### Searching crystals of space group P1 for a chosen volume per atom

Here the target is a volume per atom of 27.28 Å³, within 0.70 Å³. There are 14 crystals of space group P1 to choose from. We work through them one at a time with PBEsol in VASP. We start from the mean atomic mass, which is known for all candidates:

```
candidate      mean atomic mass (u)
BaPb2As2O8                       64
In4BiAsP2                       101
Mg4ZnCdO6                        31
Ga4In2SbAs3P2                    76
ScTiInSiO7                       32
Zn4Si3GeN8                       33
Mg4Zr2SiGeN8                     31
Zn2Ag4Si2S5O3                    52
TaNb5O15                         42
Al3Ga2InN6                       35
CdPb3Te2SeS                     138
Fe4Sb3AsS4                       66
Na6AsPSe4S4                      43
Si2SnS2O4                        34
```

In crystals of space group P1, mean atomic mass and volume per atom mostly move together. Those with a higher mean atomic mass tend to have a larger volume per atom. We choose with this in mind.

Mg4Zr2SiGeN8 comes first. Its volume per atom is 12.69 Å³. The result is below the target. We move to Ga4In2SbAs3P2, with a higher mean atomic mass of 76 u. Its result is 24.40 Å³. Too low. The next candidate should have a higher mean atomic mass. We take In4BiAsP2 (101 u), which gives 28.91 Å³. No match, then. The mean atomic mass of the wanted crystal ought to lie between 76 u and 101 u. That follows from the results and from the rule that guided the search. Yet none of the remaining candidates has a mean atomic mass in that range. The best result was for In4BiAsP2: 28.91 Å³.